**Setting the density of Ti3Al2Ni3 (Pm) by strain along [001] under uniaxial stress**

At which strain along [001] under uniaxial stress does the density of Ti3Al2Ni3 (Pm) reach 5.893 g/cm³, within 0.005 g/cm³? Calculations with PBEsol in the unnamed code are used to find out. Runs can be done only at -2, -1, 0, +1 and +2 %, and at no other settings.

Run one is at +1 % and comes out at 5.814 g/cm³. -1 % comes next, because the value is too low and stretching a crystal usually lowers its density. This run gives 5.866 g/cm³.

A linear estimate from the last two runs points to about -2.0 %. The closest setting we can use is -2 %, and it gives 5.893 g/cm³. Close enough to 5.893 g/cm³, so no further runs are needed.